Matching the band gap of BN (wurtzite) to a goal through the biaxial strain in the (0001) plane

At what biaxial strain in the (0001) plane does the band gap of BN (wurtzite) come to 6.561 eV, within 0.009 eV? Calculations with HSEsol in VASP 6.6.1 answer this. The structures used here come from an earlier relaxation with PBE. The available settings are limited to 0, +1, +2 and +3 %.

The first calculation is done at 0 %. It comes out at 6.437 eV. The first run already used a setting at one end of the range, and its result came out too low. That leaves only the settings on one side, so the next run uses +1 %, which gives 6.507 eV. The last two runs, joined by a straight line, put the target at roughly +1.8 %. At +2 %, the closest setting to that, the result is 6.564 eV. The result is close enough to the target, so we are done after three runs.